We want the biaxial strain in the (0001) plane at which the volume per atom of Si12Ge3Sn (R3m) reaches 21.52 Å³, within 0.05 Å³. PBEsol calculations in VASP 6.6.1 answer this. Our data set gives results at -1.5, -0.75, 0, +0.75 and +1.5 % only.

Run one uses 0 % and yields 21.27 Å³. Our current result is too low. Because stretching a crystal usually gives it more volume, we choose +0.75 % next. That run gives 21.51 Å³. That is close enough to 21.52 Å³, and we stop here after two runs.